Here the task is to tune the pressure until the volume per atom of CoMo2 (fluorite) is 15.0 Å³, within 0.1 Å³. The runs are done with PET-OMAD-S in UPET. The settings you can choose from are 0, 4, 8 and 16 GPa, and nothing in between can be run.

At 0 GPa, the first calculation gives 15.3 Å³. So far the value is too high. Since pressure lowers the volume per atom, the next run uses 8 GPa, which gives 14.7 Å³.

A linear estimate based on the last two runs points to about 4.0 GPa. We take the nearest available setting, 4 GPa, which gives 15.0 Å³. This lies within the tolerance of the target, so no further runs are needed.